Locating the biaxial strain in the (11-20) plane at which SiO2 (P6_222) reaches a target volume per atom

For SiO2 (P6_222), we vary the biaxial strain in the (11-20) plane until the volume per atom matches 13.40 Å³ within 0.03 Å³. All runs use r2SCAN in VASP 6.6.1. The available settings are limited to -2, -1, 0, +1 and +2 %.

The search begins at 0 %, which gives 13.67 Å³. So far the result is too high. From physics, stretching a crystal usually gives it more volume. This points to −1 %, and the run gives 13.54 Å³. The last two runs define a straight line that meets the target at about −2.1 %. We therefore calculate at −2 %, the nearest option, which gives 13.40 Å³. This lies within the tolerance of the target, and the search ends here.